This section determines the strain along [001] under uniaxial stress at which the uniaxial stress of CoNi3Si8 (Cmmm) reaches 1.72 GPa, within 0.40 GPa. The question is answered by calculations with PBE in VASP 6.6.1. The set of permitted settings comprises -2, -1, +1 and +2 % and nothing beyond these.

The search begins at +2 %, where the result is 3.51 GPa.
The result so far is too high. The relation that more stretching needs more tensile stress determines the side on which the search continues, and the calculation at -1 % yields -1.86 GPa.
A straight line through the last two runs reaches the target at about +1.0 %. The nearest available setting is +1 %, which gives 1.78 GPa.
This value lies within the tolerance, and the search concludes.